## Locating a target value of effective electron mass among crystals that contain magnesium

Which of 12 crystals that contain magnesium has an effective electron mass of 0.205 mₑ within 0.020 mₑ? To answer this, candidates were calculated one after another using r2SCAN as implemented in VASP. The atomic positions and cell parameters used were those obtained from a previous PBE relaxation.

For reference, the values of band gap obtained in earlier calculations are summarised below for all candidates.

```
candidate   structure  band gap (eV)
MgBe3O4            Cm           6.26
MgTiO3            R3m           2.85
MgZnGe2O6        C2/c           3.00
Mg2ZrHfO6      P4/mmm           1.40
Mg3Cd3SeS5       P3m1           2.11
Mg2HfTiO6      P4/mmm           1.27
Mg2TiSnO6        P4mm           2.99
Mg2TiSiO6          R3           3.83
MgTiO3         I4/mcm           2.53
Mg2In2O5         C2/m           2.32
MgZn3CdS5         R3m           2.08
MgGeO2           C2/m           2.74
```

For crystals that contain magnesium, earlier calculations indicate that the effective electron mass is mostly larger where the band gap is larger. This relation informed the order in which candidates were examined. The first calculation, for Mg3Cd3SeS5, yields an effective electron mass of 0.239 mₑ. Being above the target, this result points to a smaller band gap. MgZn3CdS5, with 2.08 eV, was therefore calculated next and gives 0.200 mₑ. Its value matches the target of 0.205 mₑ within the tolerance, so this is the crystal being looked for.